# Which of the films that contain arsenic has the required electron affinity

Which of 11 films that contain arsenic has an electron affinity of 4.263 eV, within 0.040 eV? We calculated the electron affinity for one candidate at a time with LDA in GPAW.

The band gap of each candidate is already known from earlier calculations:

```
candidate        crystal structure                    film  band gap (eV)
GaAs(110)                        –  8 Å, As at the surface          0.999
InBAs2(11-20)                  R3m                   5.7 Å          0.403
Al2BiAs(11-20)                 R3m                   4.2 Å          1.517
AlIn2As2P(010)                  Cm                   4.1 Å          1.645
Ga2AsP(11-20)                  R3m                   5.9 Å          0.189
AlAs(110)              zinc blende                   8.0 Å          1.073
B6AsP2N3(10-10)               P31m                   8.7 Å          0.490
AlGaSbAs(11-20)               P3m1                   6.2 Å          0.417
InAgAsI(11-20)                 R3m                   8.6 Å          1.219
Ga3AsP2(010)                  Imm2                  11.7 Å          0.845
B2SbAs(11-20)                  R3m                   7.0 Å          0.245
```

For films that contain arsenic, earlier results show that a larger band gap mostly goes with a smaller electron affinity. The choice of candidate follows this.

The first candidate is AlAs(110), with an electron affinity of 4.490 eV. That is too high, so next is a crystal with a larger band gap: InAgAsI(11-20), at 1.219 eV. It gives 4.261 eV. That identifies the crystal sought, and no further candidates are needed.